Selection of crystals with the Heusler structure by Fermi velocity

The question addressed here is which of 8 crystals with the Heusler structure has a Fermi velocity of 3.933 ×10⁵ m/s, within 0.200 ×10⁵ m/s. The Fermi velocity is calculated for one candidate at a time with WC in ABINIT. Structural relaxation preceded these calculations and was performed with r2SCAN.

Each candidate's mean atomic mass has been determined previously and is shown below.

| candidate | mean atomic mass (u) |
|---|---|
| MgAlIr2 | 108.9 |
| TiTaMo2 | 105.2 |
| MgIr2Ge | 120.3 |
| TiTaCu2 | 89.0 |
| YTlAu2 | 171.8 |
| TiTaNb2 | 103.7 |
| YInAu2 | 149.4 |
| YCdAu2 | 148.8 |

For crystals with the Heusler structure, the mean atomic mass and the Fermi velocity have been found to rise together in most cases, which informs the selection of the next candidate.

The search begins with TiTaCu2, for which the calculation gives 2.082 ×10⁵ m/s. Since the value falls short of the target, the search turns to a crystal with a higher mean atomic mass, namely MgAlIr2 (108.9 u). The result is 8.776 ×10⁵ m/s. Joining the last two results by a straight line indicates a mean atomic mass of roughly 94.5 u for the target. The nearest remaining candidate is TiTaNb2 (103.7 u), which gives 4.057 ×10⁵ m/s. The result matches the target of 3.933 ×10⁵ m/s, so this crystal is the one sought, found after three runs.